Which of the films with (11-20) faces has the wanted ionisation energy

We look for a crystal with an ionisation energy of 4.700 eV, allowing 0.080 eV, among 12 films with (11-20) faces. One candidate at a time is calculated with WC in SIESTA. All structures were first relaxed with PBE. Only then were the listed properties calculated, with a different method. Earlier calculations give the band gap for every candidate, as listed below.

| candidate | crystal structure | film | band gap (eV) |
|---|---|---|---|
| ZnAlInO4(11-20) | R3m | 6.6 Å | 1.7 |
| AlGa2N3(11-20) | P3m1 | 9.5 Å | 1.8 |
| Na2TaNbO6(11-20) | R-3 | 11.1 Å | 2.6 |
| AlBSbAs(11-20) | R3m | 7.8 Å | 0.3 |
| SiGe3Sn2(11-20) | P3m1 | 6.4 Å, H-capped | 1.1 |
| Mg3HgSeS3(11-20) | P3m1 | 10.3 Å | 2.0 |
| TiSiC2(11-20) | P3m1 | 8.0 Å | 0.7 |
| AlGa2P3(11-20) | P3m1 | 3.9 Å | 2.0 |
| AgBiAsI(11-20) | P3m1 | 4.3 Å | 1.2 |
| CaBe2CS(11-20) | P3m1 | 3.4 Å | 1.6 |
| Ga2AsP(11-20) | R3m | 8.0 Å | 1.2 |
| Li2TaNbO6(11-20) | R-3 | 5.2 Å | 3.5 |

Earlier data on films with (11-20) faces show a tendency that helps here. Those with a larger band gap mostly also have a higher ionisation energy, and the next candidate is chosen accordingly. The search starts with ZnAlInO4(11-20), which gives 6.213 eV. Since the result lies above the target, we turn to a crystal with a smaller band gap. This is AlBSbAs(11-20), at 0.3 eV, and it gives 4.633 eV. This crystal meets the target of 4.700 eV, and the search stops after two runs.